For TeO2 (P4_12_12), runs with PBEsol in Quantum ESPRESSO search for the strain along [001] under uniaxial stress that brings the density to 6.097 g/cm³, within 0.007 g/cm³. At settings other than -2, -1, 0, +1 and +2 %, no runs can be done.

At 0 %, the first run gives 6.109 g/cm³. It is known that stretching a crystal usually lowers its density. With the current value too high, that points to +2 %, and the run there gives 6.038 g/cm³. Bracketed by 0 % and +2 %, the target calls for a run at +1 %, which gives 6.075 g/cm³. No setting meets the tolerance. The neighbouring settings 0 % and +1 % bracket the target of 6.097 g/cm³, but neither result lies close enough. Closest is 0 %, at 6.109 g/cm³. A straight line between the two results reaches the target at about +0.4 %.